We're looking through 11 crystals that contain mercury for a Fermi velocity of 10.98 ×10⁵ m/s, with a tolerance of 0.30 ×10⁵ m/s. The Fermi velocity of each candidate is calculated with PBE in Quantum ESPRESSO as we go. We can write down the mean nearest-neighbour distance for each candidate, since earlier calculations already give it:

```
candidate          mean nearest-neighbour distance (Å)
HgBiO2 (P4mm)                                   2.2946
LiMg2Hg (Heusler)                               2.9385
HgSbSe2 (P3m1)                                  2.7386
CuHg2Ir (P4/mmm)                                2.7965
CdHg2 (I4/mmm)                                  3.1957
NiHgAsBr (P3m1)                                 2.4000
NiCu2Hg (P4/mmm)                                2.6738
MgHg2 (I4/mmm)                                  2.9812
BaHg (CsCl type)                                3.6423
CoCuHg2 (P4/mmm)                                2.7653
HgGeBiAs (R3m)                                  2.6711
```

We can lean on earlier results here. For crystals that contain mercury, a larger mean nearest-neighbour distance mostly comes with a higher Fermi velocity. We start with NiHgAsBr, whose Fermi velocity comes out as 5.56 ×10⁵ m/s. The result lies below the target. The next candidate therefore has a larger mean nearest-neighbour distance, namely MgHg2 at 2.9812 Å, and gives 10.23 ×10⁵ m/s. From a straight line through the last two results, we'd want a mean nearest-neighbour distance around 3.0745 Å. That points to CdHg2 (3.1957 Å), with a result of 11.04 ×10⁵ m/s. So the search is over, since this crystal is the one being looked for.